For Zr3HfO8 (Amm2), the biaxial strain in the (001) plane is varied until the strain normal to the plane reaches -0.604 % within 0.060 %. Each run is a PBEsol calculation in VASP. At present, the runs are limited to -1.5, -0.75, +0.75 and +1.5 %.

Starting at -1.5 % gives a value of 0.688 %. The value so far is too high. Since a crystal that is stretched in a plane usually gets thinner across it, the next run uses -0.75 %, which gives 0.323 %.

Drawing a straight line through the last two results puts the target near +1.15 %. The closest setting on offer, +1.5 %, gives -0.589 %. Since this lies within the tolerance of the target, no further runs are needed.

The table below lists every run described above, in the order in which they were made.

```
strain (%),normal strain (%)
-1.5,0.688
-0.75,0.323
1.5,-0.589
```